The pressure needed for a given volume per atom of PdTe2 (CdI2 type)

This section finds the pressure at which the volume per atom of PdTe2 (CdI2 type) comes to 23.0 Å³, within 0.1 Å³, using calculations with PBEsol in VASP. Calculations are available only at 0, 1.5, 3 and 6 GPa.

The first run, at 0 GPa, gives 23.9 Å³.

The value found up to this point is too high. Pressure lowers the volume per atom, so the search moves to 1.5 GPa, where the result is 23.4 Å³.

By a linear estimate from the last two runs, the target lies at about 2.7 GPa. The closest setting that can be used is 3 GPa, and it gives 23.0 Å³.

That is close enough to the target of 23.0 Å³, and the search stops here.